The search is for one of 11 crystals that contain cadmium with a band gap of 0.72 eV, give or take 0.04 eV. Each candidate is calculated in turn with LDA in SIESTA. The crystal structures were relaxed beforehand with r2SCAN, a different method from the one used for these values. The mean atomic mass of every candidate is already known:

| candidate | mean atomic mass (u) |
|---|---|
| BaCd3O4 (Cmmm) | 67.32 |
| CdSnO3 (R3c) | 55.82 |
| Cd3WN4 (Pmn2_1) | 72.14 |
| ZnGa4CdO8 (F-43m) | 41.76 |
| Cd5HgS6 (Cm) | 79.58 |
| Zn2CdHg3Se3S3 (P31m) | 98.17 |
| ZnCdGe2O6 (R3) | 41.90 |
| Cd6Te5Se (Cm) | 115.95 |
| ZnCd2Se3 (I-4m2) | 87.85 |
| MgZnCd4Te6 (Cm) | 108.74 |
| Cd4TeSeS2 (P1) | 90.04 |

The choice is guided by a pattern seen earlier in crystals that contain cadmium. Those whose mean atomic mass is higher mostly have a smaller band gap.

First up is BaCd3O4, and its band gap is 0.00 eV. The result is below the target, so we turn to a crystal with a lower mean atomic mass, namely ZnGa4CdO8 (41.76 u), which gives 2.03 eV. The last two results, joined by a straight line, reach the target at a mean atomic mass of about 58.25 u. Among the remaining crystals, CdSnO3 is nearest with 55.82 u, giving 0.68 eV. This is the crystal we were looking for.